**Looking through crystals that contain arsenic for a target band gap**

The goal here is to find, among 11 crystals that contain arsenic, a crystal with a band gap of 4.010 eV, within 0.030 eV. Each candidate is calculated separately with PBE in Quantum ESPRESSO. For the structure relaxation, PBEsol was used, which is not the method behind the values shown here.

Here are the candidates with their mean atomic mass, which is known in advance.

| candidate | mean atomic mass (u) |
|---|---|
| AlGaInAs3 (Imm2) | 73 |
| AlIn2As3 (C222) | 80 |
| SrPd2As2 (Fmmm) | 90 |
| ZnSnAs2 (I-42d) | 83 |
| BaLi2MgAs2O8 (P-3) | 32 |
| Ga3AlAs4 (P-43m) | 67 |
| CaInAs (P6_3/mmc) | 77 |
| In2SbAs (Cm) | 107 |
| Ga5As4P (R3m) | 68 |
| AlGa5As6 (P3m1) | 69 |
| BaNi2AsP (I4mm) | 72 |

In earlier results for crystals that contain arsenic, the mean atomic mass and the band gap mostly move in opposite directions, so a higher mean atomic mass points to a smaller band gap. This guides the choice.

For In2SbAs, the first candidate, the calculated band gap is 0.000 eV.

Too low. The next choice is Ga3AlAs4, with a lower mean atomic mass of 67 u, and it yields 0.807 eV.

The value lies below the target. We therefore choose a crystal with a lower mean atomic mass, namely BaLi2MgAs2O8 (32 u), which gives 4.013 eV.

With a result this close to 4.010 eV, this crystal is the answer, found after three runs.